Question: at which biaxial strain in the (001) plane does Al2NiCu (P2/m) reach a density of 5.86 g/cm³, to within 0.01 g/cm³? The answer comes from PBEsol calculations run in VASP. We only have calculations at -1, -0.5, 0, +0.5 and +1 %, so those are the settings to choose from.

A first calculation at 0 % comes out at 5.78 g/cm³.

The value so far is too low. Since stretching a crystal usually lowers its density, the next setting to try is -1 %, which gives 5.86 g/cm³.

This lands within the tolerance around the target of 5.86 g/cm³, so no further runs are needed.